**Dependence of the density of states near the Fermi level of HfMoN2 (P-6m2) on the biaxial strain in the (0001) plane**

For HfMoN2 (P-6m2), the biaxial strain in the (0001) plane is varied until the calculated density of states near the Fermi level equals 0.627 states/eV per atom within 0.001 states/eV per atom. All runs use PBEsol in the unnamed plane-wave code. Calculations are available only at the settings -2, -1, 0, +1 and +2 %.

The initial run is made at −1 % and gives 0.588 states/eV per atom. A second point is needed, as the value is too low but one run cannot show which way to go. At 0 %, the result is 0.612 states/eV per atom. From the last two runs, a linear estimate puts the target at roughly +0.6 %. At +1 %, the nearest setting available, the result is 0.623 states/eV per atom. Since the previous step was in the right direction but too short, the search goes further, to +2 %, where the result is 0.630 states/eV per atom. No available setting meets the tolerance. The settings +1 % and +2 % are neighbours, and the target of 0.627 states/eV per atom lies between their results, but neither result is close enough. The closer of the two is +2 %, with 0.630 states/eV per atom. A straight line between the two results reaches the target at about +1.6 %.

For reference, the runs described above are given below in the order in which they were made.

| strain (%) | DOS within 0.2 eV of the Fermi level (states/eV per atom) |
|---|---|
| −1 | 0.588 |
| 0 | 0.612 |
| 1 | 0.623 |
| 2 | 0.630 |